**Tuning the band gap of BeO (P4_2/mnm) by thickness of a film with (110) faces**

At what thickness of a film with (110) faces does the band gap of BeO (P4_2/mnm) equal 6.02 eV to within 0.02 eV? This is determined by r2SCAN calculations in the unnamed plane-wave code. The set of permitted settings is restricted to 4.9, 8.2, 11.4 and 14.7 Å.

The search begins at 14.7 Å, where the value obtained is 6.13 eV. An extreme setting was used first and gave a value above the target. The search is thus confined to the settings on the opposite side, of which 11.4 Å is taken next. It yields 6.12 eV. The change was in the correct direction but too small. Continuing to 8.2 Å gives 6.02 eV. The tolerance is met, and no further runs are needed. The search took three runs.